# Picking a crystal by its density among crystals of space group I4/mmm

Out of 11 crystals of space group I4/mmm, we want the one with a density of 6.389 g/cm³, give or take 0.200 g/cm³. Each candidate gets its own PBE run in CP2K 2026.2. For each candidate we already know the mean atomic mass. Here it is:

```
candidate	mean atomic mass (u)
Co4NiSi10	38.4
Hf2TiCN2	74.1
YPd2Si2	71.6
YOs2Si2	105.1
LaFe2P2	62.5
La2CuS4	67.1
YRh2Ge2	88.0
TaSi2	79.0
YNi2P2	53.6
ZnRe2	145.9
CoPd2Si6	48.9
```

In crystals of space group I4/mmm, earlier results link the two. A higher mean atomic mass mostly means a higher density. We let that steer the choice. For Hf2TiCN2, the density is 10.967 g/cm³. That's our starting point. Above target. Next is Co4NiSi10, whose mean atomic mass is lower, at 38.4 u. We get 4.939 g/cm³. Linear estimate: a mean atomic mass of about 47.0 u. Closest remaining: CoPd2Si6, at 48.9 u. Value: 5.399 g/cm³. From the last two points, a straight line gives a mean atomic mass of roughly 71.5 u. YPd2Si2 is closest among the rest, at 71.6 u. We get 6.881 g/cm³. Draw a straight line through the last two results. Target at a mean atomic mass of about 64.1 u. So we take LaFe2P2, whose mean atomic mass is 62.5 u. That gives 6.470 g/cm³. Good. This is the crystal we wanted.